**Finding the biaxial strain in the (001) plane that gives PtS (P4_2/mmc) a target band gap**

We look for the biaxial strain in the (001) plane at which PtS (P4_2/mmc) has a band gap of 0.331 eV, within 0.006 eV, using PBEsol calculations in VASP 6.6.1. Calculations are available only at the following settings: -3, -2, -1 and 0 %.

The search begins at 0 %, with a result of 0.456 eV.
Starting at an extreme setting gave a value above the target. The remaining candidates therefore all lie on one side, and −1 % is tried next. The result is 0.425 eV.
The last step went the right way but not far enough, so −2 % comes next. It gives 0.384 eV.
The linear estimate from the last two runs is about −3.3 %. We take −3 %, the nearest setting available, and obtain 0.330 eV.
Here the result meets the tolerance, and the search ends.